## TaNbO5 (Pm): pressure required for a given change in volume per atom

Task: find the pressure at which the change in volume per atom of TaNbO5 (Pm) reaches −2.82 %, within 0.10 %. Calculations use PBE in VASP 6.6.1. Calculations are restricted to the settings 1.5, 3, 4.5 and 6 GPa.

At 4.5 GPa, the first calculation yields −2.13 %. This is too high, and the direction is not yet known. A second run at 3 GPa gives −1.43 %. A straight line through the last two runs reaches the target at about 6.0 GPa. The nearest available setting, 6 GPa, gives −2.86 %. This is within tolerance of the target, and the search ends.